Finding a target Fermi velocity among crystals of space group I4/mmm that contain vanadium

Our goal is a Fermi velocity of 3.8 ×10⁵ m/s, within 0.2 ×10⁵ m/s, among 9 crystals of space group I4/mmm that contain vanadium. We run PBEsol in FLEUR MaX-R8.1 on one candidate at a time. The geometries come from an earlier relaxation with r2SCAN. The following table gives the known mean atomic mass for each candidate.

| candidate | mean atomic mass (u) |
|---|---|
| VMo2 | 80.95 |
| V2Sn | 73.53 |
| Nb2V | 78.92 |
| V2Ga | 57.20 |
| V2In | 72.23 |
| Ta2V | 137.61 |
| VRh2Sn | 93.87 |
| V2Al | 42.96 |
| VW2 | 139.54 |

We can use a trend from earlier results here. For crystals of space group I4/mmm that contain vanadium, those with a higher mean atomic mass mostly also have a higher Fermi velocity.

First we calculate V2Ga and get 2.6 ×10⁵ m/s.

Too low. We pick Nb2V, whose mean atomic mass is higher at 78.92 u, and obtain 3.8 ×10⁵ m/s.

With this result, the crystal we were after has been found.